Among 11 crystals that contain scandium, find one with a band gap of 4.2 eV (tolerance 0.1 eV). Calculations: RPBE in SIESTA, one candidate per run.

The formation energy of every candidate is already known from previous calculations:

| candidate | formation energy (eV/atom) |
|---|---|
| ScAlN2 (Pna2_1) | -1.537 |
| LaSc3O6 (R3) | -3.374 |
| Sc3InN4 (P4/mmm) | -1.360 |
| KScO2 (R-3m) | -2.711 |
| Lu2Mg9Sc (P-3m1) | -0.023 |
| ScAlN2 (R3m) | -1.448 |
| ScSi (Cmcm) | -0.829 |
| Lu2ScZn9 (P-3m1) | -0.213 |
| ScAlN2 (I4_1/amd) | -1.478 |
| Ca2ScAuO4 (P4/mmm) | -2.063 |
| ScN (P6_3/mmc) | -1.916 |

The choice uses a trend from earlier results for crystals that contain scandium: where the formation energy is higher, the band gap is mostly smaller.

First candidate ScAlN2 (I4_1/amd), result 1.0 eV. Fell short. Next, LaSc3O6, whose formation energy is lower at -3.374 eV/atom, gives 4.2 eV. It matches 4.2 eV, which ends the search after two runs.